The exercise asked at which strain along [001] under uniaxial stress the volume per atom of BaCu2O2 (I4_1/amd) reached 16.737 Å³, within 0.005 Å³. Calculations with optB88-vdW in SIESTA 5.4.2 were used to answer it. Only 0, +1, +2 and +3 % were open to calculation, so the answer had to be chosen from among these values.

Starting at 0 %, we found 16.636 Å³. Given a value that was too low, and given that stretching a crystal usually gives it more volume, the search moved to +1 %. The calculation returned 16.671 Å³. The linear estimate from the last two runs was about +2.9 %. The closest setting available was +3 %, and it gave 16.740 Å³. This met the target: at +3 % the result was 16.740 Å³.